# Tuning the density of Ta3SbO10 (P4mm) through the pressure

The task was to set the pressure so that Ta3SbO10 (P4mm) had a density of 5.382 g/cm³, within 0.020 g/cm³. Calculations with PBE in SIESTA 5.4.2 answered it. The answer had to come from runs at 0, 3, 6 and 9 GPa. Those were the only settings allowed.

At 0 GPa, the first run gave 5.122 g/cm³. We had a value that was too low. The physics was clear: pressure raises the density. So 3 GPa came next. Its result was 5.249 g/cm³. From the last two runs, a straight line gave about 6.1 GPa. We took 6 GPa, the closest available. It gave 5.375 g/cm³. This was within the tolerance. The search stopped.